**The change in volume per atom of mercury-doped crystals and the search for a match**

Can one of 11 mercury-doped crystals reach a change in volume per atom of 3.9 %? A match within 0.2 % counts. We test candidates one after another with MACE-MPA-0+D3(BJ), run in MACE.

Earlier calculations give the distance to the site's neighbours of each candidate. The table lists them.

| candidate | crystal structure | defect | mean distance to neighbours (Å) |
|---|---|---|---|
| GaInAs2 | R3m | Hg-doped, cell of 28 atoms | 2.609 |
| AlGaBAs3 | C222_1 | Hg-doped, cell of 24 atoms | 2.560 |
| AlIn5P6 | Pm | Hg-doped, cell of 24 atoms | 2.537 |
| Ga2Tl2TeSe3 | P3m1 | Hg-doped, cell of 32 atoms | 2.671 |
| AlGaIn2O6 | R3 | Hg-doped, cell of 40 atoms | 2.325 |
| Ga5InN6 | P3m1 | Hg-doped, cell of 36 atoms | 2.255 |
| GaSe | P-6m2 | Hg-doped, +1% biaxial strain in the (0001) plane, cell of 32 atoms | 2.645 |
| ScAlN2 | R-3m | Hg-doped, cell of 32 atoms | 2.273 |
| ZnAl2O4 | spinel | Hg-doped, cell of 28 atoms | 2.230 |
| AlGa2In3P6 | P3m1 | Hg-doped, cell of 36 atoms | 2.572 |
| CdTe | P3_121 | Hg-doped, cell of 24 atoms | 2.873 |

The choice follows a trend seen in earlier results for mercury-doped crystals. In these crystals, the change in volume per atom mostly falls as the distance to the site's neighbours rises. A larger distance to the site's neighbours usually means a smaller change in volume per atom.

Hg-doped ZnAl2O4 comes first. It gives 5.7 %. Too high. Hg-doped AlGaIn2O6 has a larger distance to the site's neighbours, namely 2.325 Å, so it comes next. It gives 3.8 %. That matches the target of 3.9 %. The search ends here, after two runs.